The aim is to find the strain along [100] under uniaxial stress at which Al7InN8 (Cm) reaches a minimum direct gap of 2.455 eV, to within 0.009 eV. We use PBEsol calculations, run in Quantum ESPRESSO. Calculations are only available at the following settings: -0.8, 0, +0.8 and +1.6 %.

The starting point is 0 %, with a result of 2.572 eV.

We are above the target but do not yet know which way to go, so we also run at −0.8 %. That gives 2.631 eV.

A linear estimate based on the last two runs gives about +1.59 %. The closest available choice is +1.6 %, which yields 2.449 eV.

That falls within the tolerance, which finishes the search after three runs.